Calculations with PBEsol in VASP 6.6.1 are used to find the share of O replaced by N at which SiO2 (Ima2) has a lattice parameter c of 5.1383 Å, within 0.0002 Å. The available settings are limited to 0, 4.17, 6.25 and 12.5 %.

The search is started at 0 %, where 5.1469 Å is obtained.

4.17 % was chosen next and gave 5.1428 Å. It was selected because the first run, made at an extreme setting, gave a value that was too high, which leaves only the settings on one side.

From a straight line through the two most recent results, the target is expected near 8.7 %. At 6.25 %, the closest available setting, 5.1389 Å is obtained.

As the last step fell short, the search continues in the same direction at 12.5 %, where 5.1383 Å is found.

The tolerance is met, and the search is concluded after four runs.